You vary the pressure for Sc2Ge2O7 (C2/m) until its band gap comes to 5.17 eV within 0.01 eV. The calculations run in VASP 6.6.1 with r2SCAN. For this task, you pick your runs from 0, 3, 6 and 9 GPa and from nothing else.

The search begins at 0 GPa, which gives 5.06 eV. The first value is too low, and the setting behind it already lies at the edge of the range. The remaining candidates all lie on one side, and 6 GPa comes next. It yields 5.26 eV. The last two runs, joined by a straight line, suggest about 3.3 GPa. The closest available choice is 3 GPa, and it yields 5.17 eV. The value is within the tolerance, and the search ends after three runs.